## Searching among crystals that contain chromium for a crystal with a chosen net spin moment per atom

The aim is to find which of 12 crystals that contain chromium has a net spin moment per atom of 0.838 μB, within 0.030 μB, calculating one candidate at a time with PBE in Quantum ESPRESSO. Listed here is volume per atom for the candidates, as found in earlier calculations.

| candidate | volume per atom (Å³) |
|---|---|
| TiCrCN (R3m) | 9.3 |
| MnCrSe2 (P4/mmm) | 19.3 |
| NbCrMo2N4 (P2/m) | 9.8 |
| Cr4GaCuS8 (F-43m) | 17.7 |
| TiCrS3 (R3c) | 17.1 |
| RbYCr2O6 (P4/mmm) | 11.3 |
| Cr2CdSe4 (spinel) | 22.9 |
| Zr2CrN3 (I4/mmm) | 11.4 |
| Cr2FeCoMo2B4 (P2/m) | 9.6 |
| Ti2CrCN2 (P-3m1) | 9.5 |
| MnCrB8 (C2/m) | 7.4 |
| CrAlO3 (R3c) | 9.4 |

Earlier results for crystals that contain chromium show that those with a larger volume per atom mostly have a larger net spin moment per atom. This guides the choice among the candidates.

1. The search begins with CrAlO3, which gives 0.600 μB.
2. Since the result is too low, Zr2CrN3 is chosen next for its larger volume per atom of 11.4 Å³, and it gives 0.446 μB.
3. The result for Zr2CrN3 moved away from the target, against the rule of thumb, so volume per atom is not all that counts. The search goes on. Since the result is too low, TiCrS3 is chosen next for its larger volume per atom of 17.1 Å³, and it gives 0.401 μB.
4. Contrary to the rule of thumb, the value for TiCrS3 lies further off, so volume per atom does not settle everything. The search goes on from here. Since the result is too low, MnCrSe2 is chosen next for its larger volume per atom of 19.3 Å³, and it gives 2.148 μB.
5. Joining the last two results by a straight line gives a volume per atom of about 17.7 Å³. Cr4GaCuS8, with 17.7 Å³, is nearest among those left and yields 0.850 μB.

Being within the tolerance, this crystal concludes the search.